# The formation energy of crystals of space group R3m that contain carbon and the selection of a candidate

Among 15 crystals of space group R3m that contain carbon, one was sought whose formation energy came to 0.5315 eV/atom, to within 0.0400 eV/atom. The candidates were calculated one by one with PBE, using GPAW. Values of the volume per atom, known for each candidate from earlier work, are given in the table below.

```
candidate  volume per atom (Å³)
Si3Ge3PbC                  20.7
Na4PbTeC                   33.0
ZrNbSiC                    15.1
HfWCN                      11.2
SiSn2C                     21.9
TiMoC                      12.8
TaAlSiC                    13.4
ZrSiC2                     13.4
TiTaSiC                    13.7
Hf7NbC4                    16.3
TaNbSiC                    14.2
Si3Ge3SnC                  20.2
Ga2CS                      16.9
NbVPC                      12.6
TiTaC2                     13.7
```

Among crystals of space group R3m that contain carbon, a larger volume per atom had mostly gone with a higher formation energy in earlier results. The choice of candidates followed this trend. The first candidate was TaNbSiC, whose formation energy came out at −0.4347 eV/atom. The value lay below the target. The next candidate therefore had a larger volume per atom: SiSn2C, with 21.9 Å³, which gave 0.5577 eV/atom. This crystal was therefore the one sought, and the search ended after two runs.